### Finding the biaxial strain in the (11-20) plane at which Cs3Sb2Cl9 (P321) reached a chosen mean nearest-neighbour distance

In this example we wanted to know at which biaxial strain in the (11-20) plane the mean nearest-neighbour distance of Cs3Sb2Cl9 (P321) reached 2.870 Å, within 0.001 Å. We answered this with PBE calculations in VASP 6.6.1. We restricted ourselves to -2.25, -1.5, -0.75 and 0 %, because no calculations could be carried out at any other setting.

Our first run was at -1.5 %. It gave 2.857 Å. At this point the value was too low. We knew that stretching a crystal usually moves its atoms apart, so we chose -0.75 % as the next setting, on the side that this pointed to. It gave 2.864 Å. The last two runs defined a straight line, which met the target at about -0.11 %. We chose 0 % as the nearest setting, and it gave 2.871 Å. That result fell within the tolerance of the target, and we ended the search after three runs.